**Selection of a crystal from crystals of space group R-3m by its elastic constant C11**

We screen 15 crystals of space group R-3m for an elastic constant C11 of 419 GPa, allowing 10 GPa, with sequential PET-OMat-S calculations in UPET 0.3.1.

Earlier calculations provide the mean nearest-neighbour distance of each candidate, listed in the following table.

\begin{tabular}{lr}
\hline
candidate & mean nearest-neighbour distance (Å) \\
\hline
FeNi2Bi3S8 & 2.368 \\
CoRuSi4 & 2.331 \\
NiPdGe4 & 2.513 \\
La2BiSb & 3.291 \\
Al7Pt & 2.742 \\
As & 2.559 \\
GaAuTe2 & 2.918 \\
Co4PdPt & 2.286 \\
GaFe3Bi & 2.581 \\
Al2Co3Cu3 & 2.433 \\
Ni3Au & 2.504 \\
Mn2TeS & 2.602 \\
TlSbTe2 & 3.199 \\
V5C2N3 & 2.059 \\
NbWSi2 & 2.527 \\
\hline
\end{tabular}

The choice of candidates follows a trend seen in earlier results for crystals of space group R-3m. In these, a larger mean nearest-neighbour distance usually comes with a lower elastic constant C11. GaAuTe2 comes first, with a calculated elastic constant C11 of 88 GPa. Since the result is too low, the next candidate has a smaller mean nearest-neighbour distance. V5C2N3 (2.059 Å) gives 490 GPa. A straight line through the last two results puts the target at a mean nearest-neighbour distance of about 2.211 Å. Of the remaining candidates, Co4PdPt comes closest (2.286 Å) and gives 290 GPa. After three runs, we close the search without a suitable crystal. To meet the target of 419 GPa, the crystal needs a mean nearest-neighbour distance between 2.059 Å and 2.286 Å according to the data and the search rule. No remaining candidate falls in this interval, and V5C2N3 comes closest at 490 GPa.